At which strain along [11-20] under uniaxial stress does the volume per atom of Tl3SbS3 (R3m) come to 26.86 Å³, within 0.02 Å³? Calculations with PBEsol in the unnamed code give the answer. Results can be looked up for the settings 0, +0.75, +1.5 and +2.25 %, but not for any intermediate setting.

The search begins with a run at 0 %. The result is 26.73 Å³. At this point the result is too low. It is known that stretching a crystal usually gives it more volume. The search therefore continues with +0.75 %, and the value becomes 26.81 Å³. A linear estimate from the last two runs puts the target near +1.22 %. We use the closest available setting, +1.5 %, and get 26.89 Å³. The target of 26.86 Å³ lies between the results for +0.75 % and +1.5 %, two neighbouring settings, and neither comes close enough. The best available is +1.5 % at 26.89 Å³. Interpolating linearly between them puts the target at roughly +1.22 %.

All runs mentioned above appear in the table below, listed in the order in which they were made.

| strain (%) | volume per atom (Å³) |
|---|---|
| 0 | 26.73 |
| 0.75 | 26.81 |
| 1.5 | 26.89 |